Selection from point defects in crystals that contain germanium for a given substitution energy

Which of 14 point defects in crystals that contain germanium has a substitution energy of −0.45 eV, within 0.08 eV? Substitution energy is calculated one candidate at a time with PET-OMAD-S in UPET. Earlier calculations give the change in volume per atom of each candidate:

| candidate | crystal structure | defect | change in volume (%) |
|---|---|---|---|
| GeSb2Te4 | R-3m | Cd-doped, cell of 28 atoms | −0.6 |
| Si3Ge4Sn | R3m | In-doped, cell of 32 atoms | −0.3 |
| SiGe5C2 | P3m1 | Ga-doped, cell of 32 atoms | −0.6 |
| Si5Ge3 | P-43m | Ga-doped, cell of 32 atoms | 0.4 |
| Si2Ge2SnC | Cm | Ga-doped, cell of 36 atoms | −1.4 |
| Mg5Ge | R32 | In-doped, cell of 24 atoms | 0.4 |
| SiGe2 | I-4m2 | Bi-doped, cell of 30 atoms | 2.6 |
| CsGeBr3 | R3m | Al-doped, cell of 35 atoms | −2.8 |
| Si5Ge3C2 | R3m | Sb-doped, cell of 30 atoms | 2.0 |
| CdGeP2 | I-42d | Au-doped, cell of 32 atoms | −1.2 |
| RuGe | P2_13 | As-doped, cell of 32 atoms | 0.4 |
| Si3Ge | R3m | In-doped, +1.5% biaxial strain in the (0001) plane, cell of 28 atoms | 0.9 |
| Cu3Ge | P-6m2 | Al-doped, cell of 36 atoms | −0.7 |
| Si4Ge3 | Imm2 | As-doped, cell of 28 atoms | 0.6 |

In earlier results for point defects in crystals that contain germanium, the substitution energy is mostly higher when the change in volume per atom is larger. This is used to pick candidates. The first candidate, Ga-doped SiGe5C2, gives −0.14 eV. This is too high, so a crystal with a smaller change in volume per atom is taken next: Ga-doped Si2Ge2SnC, whose change in volume per atom is −1.4 %. It gives −0.42 eV. That meets the target. The search ends with this crystal after two runs.